The question here is at which strain along [001] under uniaxial stress the minimum direct gap of AlGaB2N4 (Cm) reaches 4.046 eV, within 0.010 eV, and we answer it with TPSS calculations in VASP. Structure relaxation was done separately with PBEsol before the calculations shown here. The calculations can only be carried out at -3, -1.5, 0, +1.5 and +3 %, so the answer has to come from among these settings.

The first run, at 0 %, gives 3.937 eV.

Because the result is too low and the trend is not yet known, a second calculation follows at +1.5 %, with 3.803 eV.

A linear estimate based on the last two runs suggests about -1.2 %, so the next run is at -1.5 %, which comes out at 4.014 eV.

Since the last run approached the target without reaching it, we move on to -3 % and obtain 4.043 eV.

That is close enough to the target of 4.046 eV, and no further runs are needed.